Finding the strain along [11-20] under uniaxial stress for a target electronic permittivity in WS2 (R3m)

This search concerns WS2 (R3m) and its electronic permittivity. The target is 11.81, with a tolerance of 0.01. The setting to vary is the strain along [11-20] under uniaxial stress, and the runs use PBE+D3(BJ) in VASP. The available settings are limited to -0.8, 0, +0.8 and +1.6 %.

A first calculation at 0 % yields 11.78.
This value is too low. One run does not show which way to go. A second run is therefore made at +0.8 %. It gives 11.83.
The settings 0 % and +0.8 % are neighbours. The target of 11.81 lies between their results. Neither result is within the tolerance. The closer one comes from +0.8 %, with 11.83. A straight line between the two results reaches the target at about +0.48 %.